On the biaxial strain in the (0001) plane at which AlGa3Cu4O8 (P-3m1) attains a prescribed density

To find the biaxial strain in the (0001) plane that brings the density of AlGa3Cu4O8 (P-3m1) to 5.892 g/cm³ within 0.020 g/cm³, a series of PET-OMAD-S calculations was run in UPET 0.3.1. Calculations are, however, available only at -2.4, -1.2, 0, +1.2 and +2.4 %, so the answer must be drawn from these settings alone.

A first calculation at +2.4 % produces 5.796 g/cm³.

+1.2 % is the setting taken next. The reasoning is straightforward: the value is at present too low, and stretching a crystal usually lowers its density. At +1.2 % the calculation gives 5.906 g/cm³. This falls within the tolerance, and the search concludes after two runs.